Using r2SCAN in GPAW, I look for the biaxial strain in the (11-20) plane at which AlP (wurtzite) reaches a mean nearest-neighbour distance of 2.3265 Å, within 0.0020 Å. I can run calculations only at the following settings: -3.6, -2.4, -1.2 and 0 %.

At 0 %, the result is 2.3710 Å. My current result is too high, and stretching a crystal usually moves its atoms apart. I therefore chose −1.2 % and obtained 2.3545 Å. Drawing a straight line through the last two results puts the target near −3.2 %. At −3.6 %, the nearest setting, I obtain 2.3266 Å. This result lies within the tolerance of the target, and I stop after three runs.